We looked for a crystal among 16 crystals that contain arsenic whose volume per atom is 25.1 Å³, with a tolerance of 0.6 Å³. Each candidate was calculated in turn with PBEsol in VASP. For every candidate the mean atomic mass is already known, and we list it here.

| candidate | structure | mean atomic mass (u) |
|---|---|---|
| LuAsF6 | R-3 | 45.5 |
| In8Sb3As5 | R3m | 103.7 |
| Ba2AsP3 | Pmm2 | 73.8 |
| La2ScAs3 | R-3m | 91.3 |
| Rb2AuAs6 | Fm-3m | 90.8 |
| CdGeAs2 | P-4m2 | 83.7 |
| Al3Ga5As8 | R3m | 64.3 |
| Ga4AsP3 | Cm | 55.8 |
| Zn2AsP3 | P-6m2 | 49.8 |
| NaFeAs | P4/nmm | 51.3 |
| In2SbAs | P1 | 106.6 |
| Al7InAs8 | F-43m | 56.4 |
| InAs | rock salt | 94.9 |
| ScAl2As3 | Imm2 | 53.9 |
| ZnAs2C | P-4m2 | 56.8 |
| GaIn7As8 | F-43m | 92.1 |

Previous results for crystals that contain arsenic suggest that the mean atomic mass and the volume per atom tend to rise together: a higher mean atomic mass mostly means a larger volume per atom. We let this guide our choice. First we calculated NaFeAs: 17.1 Å³. That falls short of the target. Moving to a higher mean atomic mass, we tried CdGeAs2 at 83.7 u, which gives 25.2 Å³. So this is the crystal we were looking for.